The aim here is to find the biaxial strain in the (0001) plane at which MgSiN2 (P3m1) has a minimum direct gap of 2.612 eV, within 0.009 eV. The minimum direct gap was calculated with HSE06 in VASP. The crystal structures used here had been relaxed beforehand with PBE. The setting can take only the values 0, +0.5, +1 and +1.5 %, and no other values were available for the calculations.

The first run, at 0 %, gives 2.733 eV.

Because the first run was made at an extreme setting and its value came out too high, the search can move in one direction only. With +1 %, the result is 2.617 eV.

The value at +1 %, 2.617 eV, is within the tolerance of the target, so the search stops here after two runs.